### Determination of the biaxial strain in the (001) plane at which GeSnBi4Te8 (C2/m) attains a prescribed density

It is asked at which biaxial strain in the (001) plane the density of GeSnBi4Te8 (C2/m) reaches 7.52 g/cm³, within 0.01 g/cm³. The question is answered by calculations with PBE in VASP. The settings open to calculation are restricted to -2.25, -1.5, -0.75 and 0 %.

The starting point is -0.75 %, for which 7.43 g/cm³ is found. Because the current result is too low and stretching a crystal usually lowers its density, the search proceeds to -2.25 %. The value found there is 7.52 g/cm³. The deviation from the target of 7.52 g/cm³ is within the tolerance, so the search stops here, after two runs in all.